### Tuning the volume per atom of MnO2 (P4_2nm) by strain along [110] under uniaxial stress

The question is at which strain along [110] under uniaxial stress the volume per atom of MnO2 (P4_2nm) reaches 9.239 Å³, within 0.005 Å³. I answer it with r2SCAN calculations in the unnamed plane-wave code. Runs are available only at -0.5, 0, +0.5 and +1 %.

The first run, at 0 %, gives 9.175 Å³. It is known that stretching a crystal usually gives it more volume. The value I have is too low, so I stepped to +1 % on the appropriate side and obtained 9.239 Å³. That is within tolerance, so I stopped there.